Using VASP with r2SCAN, we vary the share of Zr replaced by Hf for BaZrS3 (Pnma) until its lattice parameter c comes to 7.0126 Å, within 0.0020 Å. The available runs cover 0, 25, 50, 75 and 100 % and no other settings.

Starting from 100 %, the calculation returns 7.0026 Å. Run one was made at the edge of the available settings. Its value was too low, which leaves settings on one side only. Setting 50 % comes next and gives 7.0202 Å. Drawing a straight line through the last two points gives about 72 %. The nearest setting we can use, 75 %, yields 7.0123 Å. This is within the tolerance, so the search stops here.